**Choosing from crystals of space group I-4m2 on the basis of bulk modulus**

This entry seeks a crystal with a bulk modulus of 186 GPa, within 7 GPa, among 14 crystals of space group I-4m2. Each candidate is calculated in turn with LDA, using VASP.

The table below lists the volume per atom for each candidate, taken from earlier calculations.

```
candidate    volume per atom (Å³)
Al3AsP2                     20.90
GaIn2As3                    25.63
GaB2PN2                      9.35
In3AsP2                     25.67
Zn5TeS4                     20.19
Hf2SiSnO8                   11.58
ZrHfSiGeO8                  10.99
Ga5SbAs2P2                  22.11
Al5SbAs2P2                  22.64
Mg2CdHg2Se5                 26.87
Zn3Te2Se                    25.23
YTaO4                       14.31
ScTaO4                      12.83
Ga2InSb3                    29.72
```

In earlier results for crystals of space group I-4m2, those with a larger volume per atom have mostly shown a lower bulk modulus. The search makes use of this.

1. For GaB2PN2, the first candidate, the bulk modulus comes out at 225 GPa.
2. The value lies above the target, so ScTaO4, whose volume per atom of 12.83 Å³ is larger, is calculated next, giving 188 GPa.

This crystal meets the target within the tolerance and is the one sought, found after two runs.